Goal: find the pressure at which the density of Zr2Co2SbP (R3m) reaches 7.24 g/cm³, within 0.01 g/cm³. Calculations with SevenNet-l3i5 in SevenNet are used to answer this. Runs can be done at 0, 1.5, 3 and 4.5 GPa only.

At 0 GPa, the first calculation returns 7.07 g/cm³.

Because pressure raises the density, a value that is too low means stepping toward 1.5 GPa. Result: 7.16 g/cm³.

Fitting a straight line to the last pair of runs points to about 2.8 GPa. At 3 GPa, the nearest setting on offer, the result is 7.24 g/cm³.

Close enough to 7.24 g/cm³. Done after three runs.